The question here is at which strain along [1-100] under uniaxial stress the mean nearest-neighbour distance of Ti2ZnNiO6 (R3) reaches 1.9086 Å, within 0.0007 Å, and we answer it with rigid-ion Morse calculations in LAMMPS 22 Jul 2025. Because runs can only be done at -3, -2, -1 and 0 %, the question has to be settled at one of these settings.

The search begins at -1 %, where the value is 1.9183 Å. Our current value is too high. Physics points the way here: stretching a crystal usually moves its atoms apart. Following that, we moved to -3 % and obtained 1.9089 Å. That is close enough to the target of 1.9086 Å, and no further runs are needed.